The aim is to find the biaxial strain in the (001) plane at which Al2NiRu (P4/mmm) has a Fermi velocity of 5.269 ×10⁵ m/s, within 0.007 ×10⁵ m/s. Each run is a PBE calculation in GPAW. Calculations are limited to 0, +1, +2 and +3 %.

Run 1, at 0 %: 5.198 ×10⁵ m/s. The value from the first run, taken at a range limit, is under the target. The search continues on the one open side with +2 %, which gives 5.250 ×10⁵ m/s.

A linear estimate from the last two runs puts the target near +2.7 %. The next run is at +3 %, the closest setting available, and gives 5.285 ×10⁵ m/s. Between the neighbouring settings +2 % and +3 % the result passes through 5.269 ×10⁵ m/s, yet neither is within tolerance. The nearer of the two is +3 %, giving 5.285 ×10⁵ m/s. The linear estimate for the target is about +2.5 %.